The strain along [0001] under uniaxial stress at which the volume per atom of MoN (NiAs type) reaches 9.80 Å³, within 0.01 Å³, was determined by calculations with LDA in SIESTA 5.4.2. No runs can be made at settings other than -2.4, -1.2, 0, +1.2 and +2.4 %.

At +1.2 %, the first run gave 9.75 Å³. So far the value is too low. The next setting, +2.4 %, was picked on the side indicated by the fact that stretching a crystal usually gives it more volume, and it gave 9.80 Å³. This agrees with the target of 9.80 Å³ within the tolerance. In total, two runs were made.